## Finding the biaxial strain in its plane that gave PbSe (single layer) a set band gap

Goal: a band gap of 1.219 eV (within 0.010 eV) for PbSe (single layer), to be reached by adjusting the biaxial strain in its plane. All runs used PBEsol in GPAW. Only the settings -2, -1, 0, +1 and +2 % were available for runs.

The first run, at 0 %, gave 1.113 eV. Too low. With only one point the direction was not known, so a second run followed at -1 %, giving 1.055 eV. The last two results, joined by a straight line, put the target near +1.8 %. The next run was at +2 %, the closest available, and gave 1.221 eV. Target reached at +2 % with 1.221 eV, after three runs.